The goal is a volume per atom of 27.417 Å³ for GaSb (zinc blende), within 0.400 Å³. We vary the share of Sb replaced by P and calculate with PBE in GPAW 26.7.0. Calculations are available only at 0, 25, 50, 75 and 100 %.

At 0 %, the result is 29.932 Å³. The search began at an end of the available settings. That result exceeds the target. The next candidate is 50 %, on the only side left. It yields 25.366 Å³. A straight line through the last two points meets the target near 28 %. We take 25 %, the nearest setting, which gives 27.591 Å³. The target is reached within the tolerance. In total, three runs were made.